For ZrNb3N4 (R-3m), the pressure giving a density of 8.08 g/cm³ (within 0.01 g/cm³) is determined by a series of PET-MAD-S 1.6 runs in UPET 0.3.1. Calculations are available for 0, 2, 4 and 6 GPa only.

Starting at 0 GPa, a value of 7.95 g/cm³ is obtained.

It is known that pressure raises the density. As the current value is too low, 2 GPa is run next and gives 8.01 g/cm³.

From the last two runs, a straight line suggests about 4.3 GPa. The closest setting available is 4 GPa, which yields 8.07 g/cm³.

The target of 8.08 g/cm³ is met within the tolerance, and the search is stopped.

Each run described above is listed in the table, in order of execution.

```
pressure (GPa)  density (g/cm³)
0                          7.95
2                          8.01
4                          8.07
```